Calculations with OFR2 in VASP 6.6.1 were made one candidate at a time to find which of 13 crystals of space group P6_3/mmc had a formation energy of −1.2236 eV/atom, with a tolerance of 0.0200 eV/atom. Previous calculations supplied the volume per atom of all candidates, which are set out in the following table.

| candidate | volume per atom (Å³) |
|---|---|
| MgWN2 | 9.67 |
| Zr2InN | 17.20 |
| Hf2InN | 16.41 |
| GaAgO2 | 11.93 |
| MgVN2 | 9.04 |
| Hf2InC | 17.30 |
| AlAgO2 | 10.96 |
| MgMoN2 | 9.60 |
| Hf2PbC | 17.60 |
| V2InN | 12.91 |
| Hf2TlC | 17.42 |
| Ti2InN | 14.12 |
| BiTe | 39.98 |

The selection was guided by earlier results for crystals of space group P6_3/mmc, in which the formation energy was mostly higher where the volume per atom was larger.

1. A first calculation, for Hf2InC, gave a formation energy of −0.8358 eV/atom.
2. The result exceeded the target, and a candidate with a smaller volume per atom was chosen, AlAgO2 at 10.96 Å³. This gave −2.0490 eV/atom.
3. A linear estimate from the last two results placed the target near a volume per atom of 15.27 Å³. The closest remaining candidate was Hf2InN, with 16.41 Å³, which gave −1.1874 eV/atom.
4. Since the result was too high, the search moved to Ti2InN, a crystal with a smaller volume per atom of 14.12 Å³. Its value was −1.2322 eV/atom.

This crystal matched the target, and the search was complete after four runs.